The task was to find the share of Ru replaced by Ag that brought the lattice parameter a of Ru6WMo (P-6m2) to 5.4855 Å, within 0.0020 Å. Calculations were done with r2SCAN in VASP 6.6.1. The search was limited to the settings for which runs were possible, namely 0, 5.56, 8.33 and 16.67 %.

The search began at 16.67 %, with a result of 5.5173 Å.

With the first run at one end of the range and its value too high, the remaining settings all lay on one side. We ran 8.33 % next and obtained 5.4930 Å.

Following a straight line through the previous two runs to about 5.8 %, we ran at the nearest setting, 5.56 %, and obtained 5.4856 Å.

That result lay close enough to the target of 5.4855 Å, so no further runs were made.